## Finding a crystal with a set minimum direct gap among crystals of three elements

The question in this part is which of 12 crystals of three elements has a minimum direct gap of 4.604 eV, within 0.200 eV, where the minimum direct gap is calculated for one candidate at a time with HSE06 in VASP 6.6.1. All calculations were done on structures that had previously been relaxed with PBEsol.

The table below lists the known mean atomic mass of all the candidates.

| candidate | mean atomic mass (u) |
|---|---|
| CaMg2As2 (P-3m1) | 47.71 |
| Zn4CdS5 (R3m) | 53.42 |
| SrHfO3 (I4/mcm) | 62.82 |
| Zn3Te2Se (Imm2) | 88.39 |
| Zn2TeSe (P3m1) | 84.33 |
| ZnSnP2 (I-42d) | 61.51 |
| Zr3TiO8 (C222) | 37.46 |
| CoAsS (P2_13) | 55.30 |
| AlGa4As5 (I-4) | 68.05 |
| Zr3SiO8 (R-3m) | 35.81 |
| SrCdF4 (P4/mmm) | 46.00 |
| GeSiC2 (P3m1) | 31.18 |

Since earlier results for crystals of three elements show that a higher mean atomic mass generally comes with a smaller minimum direct gap, this was used as a guide in the search.

1. The first candidate is Zr3SiO8, whose minimum direct gap comes out as 5.042 eV.
2. Since the result is too high, I chose a crystal with a higher mean atomic mass next, namely Zr3TiO8 (37.46 u), and it gives 4.586 eV.

That is within the tolerance, which identifies this crystal as the one being searched for.